Using VASP 6.6.1 at the LAK level, I search for the strain along [001] under uniaxial stress that brings the minimum direct gap of ZnCdHg2Te4 (Pmm2) to 0.44 eV, with a tolerance of 0.01 eV. Before these calculations, I relaxed the crystal structures with a different method, r2SCAN. I could only run calculations at -2.4, -1.2, 0, +1.2 and +2.4 %, so the answer is restricted to these settings.

My first run, at +2.4 %, gives 0.38 eV. I began at an extreme of the setting range and obtained a value below the target. That left settings on one side only, and I continued with +1.2 %, which yielded 0.41 eV. Drawing a straight line through the two most recent results, I place the target at about 0.0 %. The calculation at 0 %, the closest setting available, yields 0.44 eV. The result agrees with 0.44 eV within the tolerance, which concluded the search. In total I made three runs.